Using PET-OMAD-S in UPET 0.3.1, we search for the share of Mg replaced by Zn at which the entropy at 298 K of NaMgAs (P4/nmm) comes to 36.6 J/(K·mol of atoms), allowing a deviation of 0.1 J/(K·mol of atoms). Our calculations admit no settings other than 0, 25, 50, 75 and 100 %.

We start the search at 25 %, which gives 35.2 J/(K·mol of atoms). Too low a value and only one run leave the direction open. A second calculation at 75 % returns 36.6 J/(K·mol of atoms). With this value inside the tolerance, the search stops. It takes two runs in all.